Tuning the volume per atom of ScGaN2 (P3m1) through the biaxial strain in the (0001) plane

The biaxial strain in the (0001) plane is varied until the volume per atom of ScGaN2 (P3m1) lies within 0.02 Å³ of 12.55 Å³. The volume per atom is obtained with PBEsol in VASP. Only the settings -2, -1, 0, +1 and +2 % are available for calculation.

Starting at 0 %, the result is 12.79 Å³.

The search has so far given a value that is too high. We used the fact that stretching a crystal usually gives it more volume to choose the next setting. That setting is −2 %. The result is 12.55 Å³.

This is within the tolerance. The search is complete.